This section looks for an ionisation energy of 5.4 eV, to within 0.1 eV, among 15 films that contain cadmium. The ionisation energy of each candidate is computed separately with PBEsol in GPAW.

The mean nearest-neighbour distance of each candidate, known from earlier calculations, is listed below.

| candidate | crystal structure | film | mean nearest-neighbour distance (Å) |
|---|---|---|---|
| CaCd2Sb2(10-11) | P-3m1 | 7.1 Å | 2.84 |
| MnCd2S3(010) | Imm2 | 12.1 Å | 2.41 |
| Cd2PI(11-20) | P3m1 | 10.9 Å | 2.56 |
| CdO(11-20) | wurtzite | 5.5 Å | 2.12 |
| Cd2HgTeS2(11-20) | P3m1 | 8.6 Å | 2.53 |
| MgZn2CdS4(11-20) | P3m1 | 5.9 Å | 2.31 |
| CdHgSeS(11-20) | R3m | 4.2 Å | 2.49 |
| CdPbTeSe(11-20) | R3m | 8.5 Å | 2.73 |
| MgCdTe2(11-20) | P3m1 | 6.9 Å | 2.75 |
| MgCdSeS(11-20) | R3m | 4.2 Å | 2.43 |
| Zn2CdS3(110) | Cmc2_1 | 5.8 Å | 2.30 |
| CdZnS2(11-20) | P3m1 | 3.9 Å | 2.29 |
| Na4ZnCdS4(001) | I222 | 16.3 Å | 2.54 |
| CdTe(11-20) | wurtzite | 9.2 Å | 2.75 |
| Cd2Pb3Te5(100) | C2/m | 6.4 Å | 2.87 |

Since earlier results for films that contain cadmium mostly pair a larger mean nearest-neighbour distance with a lower ionisation energy, the candidates are chosen accordingly.

A first calculation for Na4ZnCdS4(001) gives 4.9 eV. This lies below the target. With its smaller mean nearest-neighbour distance of 2.30 Å, Zn2CdS3(110) is calculated next and gives 6.1 eV. A straight line through the last two results puts the target at a mean nearest-neighbour distance of about 2.44 Å. Of the remaining candidates, MgCdSeS(11-20) comes nearest (2.43 Å) and gives 6.2 eV. Contrary to the rule of thumb, MgCdSeS(11-20) lies further from the target. The mean nearest-neighbour distance alone does not decide the result, and the search goes on. Being above the target, this calls for a larger mean nearest-neighbour distance. Cd2HgTeS2(11-20), at 2.53 Å, gives 5.4 eV. The crystal matches the target value 5.4 eV within the tolerance, which ends the search.